**Which of the films that contain lead reaches a given electron affinity**

Which of 9 films that contain lead has an electron affinity of 3.79 eV, within 0.06 eV? This is answered by calculating the electron affinity of one candidate at a time, with HSEsol in VASP 6.6.1. The calculations use structures that had first been relaxed with PBEsol.

For each candidate, the band gap is already known from previous calculations. These values are listed below.

```
candidate           crystal structure                     film  band gap (eV)
Ca6Pb4S5F10(11-20)                  –  10 Å, Pb at the surface            3.1
SnPbTeSe(11-20)                   R3m                    8.7 Å            1.1
PbTe(001)                   rock salt                   16.1 Å            1.1
PbSe(110)                   rock salt                    4.3 Å            2.1
PbF2(001)                  P2_12_12_1                   16.1 Å            5.3
SnPb2S3(100)                     Immm                    8.3 Å            1.5
CdPbTeSe(11-20)                  P3m1                   11.6 Å            1.7
Pb2TeS(11-20)                    R-3m                    4.4 Å            2.1
Li2MgPb(0001)                P6_3/mmc                    4.3 Å            0.7
```

Within films that contain lead, previous results show an opposite trend between the two properties: as the band gap increases, the electron affinity mostly decreases. The next candidate is chosen with this in mind.

1. PbSe(110) is calculated first, with a result of 3.12 eV.
2. That is below the target. The next candidate therefore has a smaller band gap: SnPbTeSe(11-20), at 1.1 eV, which gives 3.76 eV.

The search stops here, since this crystal is the one that was looked for.